Adjusting biaxial strain in the (010) plane to reach a set volume per atom for Ni3Cu5 (P2/m)

Objective: a volume per atom of 11.550 Å³ ± 0.020 Å³ for Ni3Cu5 (P2/m), reached by adjusting the biaxial strain in the (010) plane. Method: SevenNet-0, run in SevenNet. Runs can only be made at the following settings: -1.5, -0.75, 0, +0.75 and +1.5 %.

Starting at 0 %, the result is 11.419 Å³. Status: the value is too low. It is known that stretching a crystal usually gives it more volume. Setting +0.75 % lies on the side this indicates, and its result is 11.499 Å³.

By a linear estimate the target lies at about +1.23 %. The nearest setting, +1.5 %, is run next and gives 11.585 Å³. Neither +0.75 % nor +1.5 % gives a result within tolerance, although the target of 11.550 Å³ lies between them and no setting exists in between. The better of the two is +1.5 %, at 11.585 Å³. A linear estimate places the target at approximately +1.19 %.